For LiAlPI (P6_3mc), I look for the biaxial strain in the (0001) plane that brings the in-plane stress to 0.56 GPa, with a tolerance of 0.10 GPa. Each run is a PBEsol calculation in GPAW 26.7.0. I can only run the calculation at the following settings: -2, -1, +1 and +2 %.

My first run is at −1 %. The result is −0.65 GPa. My result is too low at this point. Since more stretching needs more tensile stress, the next setting should be +1 %. It gives 0.58 GPa. I have reached the target of 0.56 GPa: +1 % gives 0.58 GPa, and the search needed two runs. To hit 0.56 GPa exactly, interpolation between the runs points to about +0.97 %.